You wanted to know what strain along [010] under uniaxial stress brings the band gap of NaSi2N3 (Cmc2_1) to 6.16 eV, give or take 0.01 eV. I ran G0W0@PBE calculations in VASP 6.6.1 to find out. Bear in mind that the structures were relaxed with a different method, PBEsol, before these runs. I should mention that I'm limited to -2.4, -1.6, -0.8 and 0 %, and runs at any other setting aren't possible.

The first run, at 0 %, gave 6.06 eV.

The first run used a setting at one end of the range, and its result was too low. That leaves only the settings on one side, so I tried -0.8 % next, which gave 6.10 eV.

That step went the right way but not far enough, so I went further, to -1.6 %, which gave 6.13 eV.

A straight line through the last two runs reaches the target at about -2.40 %. The nearest available setting is -2.4 %, which gave 6.16 eV.

That falls within the tolerance, so no further runs were needed.